# Screening crystals of four elements by Debye temperature

Among 12 crystals of four elements, which one reaches a Debye temperature of 790.8 K, within 20.0 K? Calculations with r2SCAN+rVV10 in VASP 6.6.1 go through them one at a time.

From previous calculations, the volume per atom of every candidate is known. The table lists them.

<table>
<tr><th>candidate</th><th>structure</th><th>volume per atom (Å³)</th></tr>
<tr><td>BaSrTi2O6</td><td>Fm-3m</td><td>12.30</td></tr>
<tr><td>BaScO2F</td><td>P4/mmm</td><td>14.36</td></tr>
<tr><td>AlGaTl2Se4</td><td>I-42m</td><td>25.93</td></tr>
<tr><td>Ba2ZrPbO6</td><td>I4/m</td><td>15.12</td></tr>
<tr><td>MgCdHgTe3</td><td>P3m1</td><td>34.36</td></tr>
<tr><td>AlGa2SbP2</td><td>P3m1</td><td>22.80</td></tr>
<tr><td>Sc2AlInN4</td><td>Cmmm</td><td>10.94</td></tr>
<tr><td>BaGaO2F</td><td>P4/mmm</td><td>12.78</td></tr>
<tr><td>Y6AlGaC2</td><td>Fm-3m</td><td>22.96</td></tr>
<tr><td>YSc2AlN4</td><td>P2/m</td><td>11.55</td></tr>
<tr><td>Ba2NiMoO6</td><td>Fm-3m</td><td>12.90</td></tr>
<tr><td>InBSbP</td><td>R3m</td><td>21.73</td></tr>
</table>

Previous results for crystals of four elements point to a simple pattern. Where the volume per atom is larger, the Debye temperature is mostly lower, and the search follows that.

We start with Ba2ZrPbO6. Its Debye temperature comes out at 417.9 K. Below target. Next is Sc2AlInN4, chosen for its smaller volume per atom (10.94 Å³), and it gives 780.9 K. This crystal fits the target, and the search ends here.